Which of 10 crystals that contain arsenic has an effective electron mass of 0.341 mₑ, within 0.020 mₑ? The effective electron mass is calculated with PBE in GPAW, one candidate at a time. Crystal structures were taken from earlier r2SCAN relaxations.

The table below lists the minimum direct gap of every candidate, taken from earlier calculations.

| candidate | minimum direct gap (eV) |
|---|---|
| As2Se3 (Pnma) | 0.836 |
| In7As2P5 (C2) | 0.311 |
| Tl3AsO3 (R3m) | 1.949 |
| GaAl3As4 (Cm) | 1.107 |
| PbSbAsO6 (P312) | 2.546 |
| AlAs (zinc blende) | 2.005 |
| AlIn2AsP2 (P3m1) | 0.654 |
| Tl3AsS3 (R3m) | 1.119 |
| Tl3AsSe3 (R3m) | 0.731 |
| Pb3As2O8 (C2) | 3.449 |

Earlier results show a trend for crystals that contain arsenic. Those whose minimum direct gap is larger mostly have a larger effective electron mass, and this guides the selection.

The search begins with Tl3AsS3, which gives 0.421 mₑ. To bring the value down, Tl3AsSe3 is chosen for its smaller minimum direct gap of 0.731 eV. It yields 0.328 mₑ. With this result the crystal in question is found, after two runs.